Using PBE in GPAW, we calculate the band gap of 13 crystals of space group P1 that contain nitrogen one after the other until one of them comes within 0.080 eV of 2.312 eV.

For every candidate we already know the mean atomic mass, as listed below.

| candidate | mean atomic mass (u) |
|---|---|
| Sc2Al3InN6 | 30.81 |
| ZrSi4GeN8 | 27.73 |
| MgZnGeSnN4 | 42.13 |
| SiGe3N4O2 | 33.40 |
| Mg4SiGe2SnN8 | 31.33 |
| Mg4Hf2SiSnN8 | 44.57 |
| TiSi2GeN4O2 | 26.47 |
| Mg4SiGe3N8 | 28.45 |
| MgZn3Si2Ge2N8 | 33.37 |
| Mg3ZnGe2Sn2N8 | 39.56 |
| HfTiSi2N4O2 | 37.06 |
| In6Sb2As2PN | 93.94 |
| MgZn3Ge2Sn2N8 | 44.70 |

In crystals of space group P1 that contain nitrogen, as earlier results show, the band gap mostly decreases as the mean atomic mass becomes higher. This served as our guide in the search.

First we calculate SiGe3N4O2 and obtain 3.123 eV.

To bring the value down, we take Mg4Hf2SiSnN8, which has a higher mean atomic mass (44.57 u). This gives 2.328 eV.

This crystal therefore meets the requirement, which completes the search after two runs.